## Finding the biaxial strain in the (0001) plane that gives Al2O3 (R-3c) the mean nearest-neighbour distance we want

The question was at which biaxial strain in the (0001) plane the mean nearest-neighbour distance of Al2O3 (R-3c) reaches 1.8821 Å, within 0.0020 Å. I answered it with PBEsol calculations in GPAW. Runs are possible at -0.75, 0, +0.75 and +1.5 % and at no setting in between.

The run at 0 % came first, with 1.8686 Å.

With the current value too low, and given that stretching a crystal usually moves its atoms apart, the sensible next step was +1.5 %. It produced 1.8856 Å.

The target lies between the results at 0 % and +1.5 %, so I tried +0.75 %, which lies between them. It gave 1.8770 Å.

Neither of the adjacent settings +0.75 % and +1.5 % gets within the tolerance, although 1.8821 Å lies between what they give. The best of them is +1.5 %, with 1.8856 Å. By linear interpolation the target would be reached at about +1.19 %, which is not one of the available settings.

I have put every run mentioned above into the table below, listed in the order they were carried out.

| strain (%) | mean nearest-neighbour distance (Å) |
|---|---|
| 0 | 1.8686 |
| 1.5 | 1.8856 |
| 0.75 | 1.8770 |